The share of Cd replaced by Zn is varied until the calculated Young's modulus of CdTe (zinc blende) comes within 1.0 GPa of 47.4 GPa. All runs use PBEsol in VASP 6.6.1. The setting can take only the values 0, 25, 50, 75 and 100 %, and no others are available for calculation.

At 100 %, the first run yields 63.3 GPa.
At the limit of the range the value obtained was higher than required. The search therefore moves inward to 75 %, for which the calculation gives 53.5 GPa.
A linear estimate from the last two runs places the target near 59 %. The closest available setting is 50 %, which gives 47.7 GPa.
As this is within the tolerance of the target value, no further runs were made. The search required three runs.